At what pressure is the lattice parameter b of ScAuCl4 (C2/m) equal to 3.669 Å, within 0.005 Å? We settle this with PBE+D3(BJ) calculations in VASP. In this set of calculations, runs are possible at 0, 1.5, 3 and 6 GPa and nowhere in between.

A first run at 0 GPa comes out at 3.726 Å. The current value is too high. From physics, pressure usually shortens the lattice parameters, so the search moves on to 1.5 GPa. The result is 3.696 Å. Drawing a straight line through the last two results, we expect the target at about 2.9 GPa. At 3 GPa, the nearest setting we can use, the result is 3.669 Å. This lands close enough to 3.669 Å, and we stop.